Finding the strain along [100] under uniaxial stress that gives Be2Ge2Pb (P4/nmm) a chosen mean nearest-neighbour distance

The aim is a mean nearest-neighbour distance of 2.4963 Å for Be2Ge2Pb (P4/nmm), within 0.0008 Å, and the setting to vary is the strain along [100] under uniaxial stress. Each run is an LDA calculation in GPAW. Keep in mind that the only settings I am able to compute are 0, +1.5, +3 and +4.5 %.

I begin at 0 %, which gives 2.5090 Å.

My first run used a setting at one end of the range, and the value came out too high. That leaves settings on one side only, so I try +3 % next, which gives 2.4960 Å.

This is close enough to the target of 2.4963 Å, and the search ends after two runs.